Matching the band gap of Si3N4 (I-43d) to a target through the share of Si replaced by Ge

Question: which share of Si replaced by Ge gives Si3N4 (I-43d) a band gap of 3.06 eV, to within 0.10 eV? Runs with VASP 6.6.1 at the revTPSS level settle it. The geometries come from an earlier PBEsol relaxation. The possible settings are 0, 16.7, 50, 83.3 and 100 %, and no others.

First result: 2.36 eV, at 83.3 %.

The value is too low. With only one point, the direction is unclear, so we try 50 %, which gives 3.06 eV.

That matches 3.06 eV within tolerance, so the search stops here, after two runs.